Finding one of the crystals of space group Cmcm that contain germanium with the wanted density

We set out to find which of 9 crystals of space group Cmcm that contain germanium has a density of 5.25 g/cm³, within 0.20 g/cm³, calculating the density with PET-OMAD-S in UPET for one candidate at a time. The table below gives the mean atomic mass of each candidate, which was known before the search began.

| candidate | mean atomic mass (u) |
|---|---|
| HfGe2 | 107.92 |
| Pt3Ge2 | 146.10 |
| YGe3 | 76.70 |
| BaGe | 104.98 |
| CaGe | 56.35 |
| ScGe | 58.79 |
| YAlGe | 62.84 |
| ZrTiGe | 70.57 |
| V3GeN | 47.89 |

Earlier results for crystals of space group Cmcm that contain germanium show that those with a higher mean atomic mass mostly also have a higher density, and this was used to guide the choice of candidates.

The first candidate was HfGe2, whose density came out as 10.28 g/cm³. This is too high, so we turned next to a crystal with a lower mean atomic mass, namely YAlGe, whose mean atomic mass is 62.84 u. It gave 5.27 g/cm³. This is the crystal that was sought, so the search ended here after two runs.